**Searching over the biaxial strain in the (001) plane for a wanted static permittivity in ZrO2 (I4_1/amd)**

The aim is to find the biaxial strain in the (001) plane at which ZrO2 (I4_1/amd) has a static permittivity of 16.59, to within 0.20. The runs use PBEsol in VASP 6.6.1. Calculations can be done at -1, 0, +1 and +2 % and at no other setting.

The search begins at 0 %, with a result of 15.55. The value is below the target. To see which way the setting acts, we try +2 % and get 17.92.

Drawing a straight line through the last two results gives roughly +0.9 %. The nearest setting we can use is +1 %, and it gives 16.58. This meets the target, and we stop.